Finding the biaxial strain in the (110) plane that gives AlP (zinc blende) a chosen volume per atom

This section finds the biaxial strain in the (110) plane at which AlP (zinc blende) has a volume per atom of 20.147 Å³, within 0.030 Å³. The runs use PBEsol in Quantum ESPRESSO. Runs are available only at -1, -0.5, 0, +0.5 and +1 %.

The search starts at 0 %. This gives 20.430 Å³.

The next run uses -1 % and gives 20.162 Å³. This choice follows from the last result, which was too high, and from the fact that stretching a crystal usually gives it more volume.

This lies close enough to the target of 20.147 Å³. The search stops after two runs.